## Strain along [1-100] under uniaxial stress required for a target uniaxial stress in SnSb2Te4 (R-3m)

The question addressed is at which strain along [1-100] under uniaxial stress the uniaxial stress of SnSb2Te4 (R-3m) comes to −0.409 GPa, within 0.080 GPa. It is answered with r2SCAN+rVV10 calculations in VASP 6.6.1. Calculations can be carried out at -1.5, -0.75, +0.75 and +1.5 % and at no other settings.

The initial calculation is performed at −1.5 % and yields −0.845 GPa. Because more stretching needs more tensile stress, and the value so far is too low, the search was moved to −0.75 %. A value of −0.423 GPa was found. The target of −0.409 GPa is thereby met within the tolerance. No further runs are needed.